In this example, the question is which of 9 crystals of space group Immm has a mean nearest-neighbour distance of 2.99 Å, within 0.04 Å. We calculate the mean nearest-neighbour distance for one candidate at a time, using r2SCAN in GPAW.

The mean atomic mass of each candidate is already known, as listed in the table below.

```
candidate  mean atomic mass (u)
Ge2PbS3                      75
Ba3Al2Si2                    75
Ge2PbSe3                     98
Fe2MoB4                      36
Zr3SiO8                      36
Zr2HfSiO8                    43
HfTi2SiO8                    36
Sr2PdS3                      63
Ge2PbTe3                    123
```

Among crystals of space group Immm, those with a higher mean atomic mass have mostly shown a larger mean nearest-neighbour distance in earlier results. That rule guides the choice here.

Starting with Ge2PbS3, the calculation yields 2.70 Å. Because the result is too low, we choose Ge2PbSe3, whose mean atomic mass of 98 u is higher. Its result is 2.82 Å. This is too low, so a crystal with a higher mean atomic mass is taken next: Ge2PbTe3, with 123 u. It gives 3.00 Å. This crystal matches the target, which ends the search after three runs.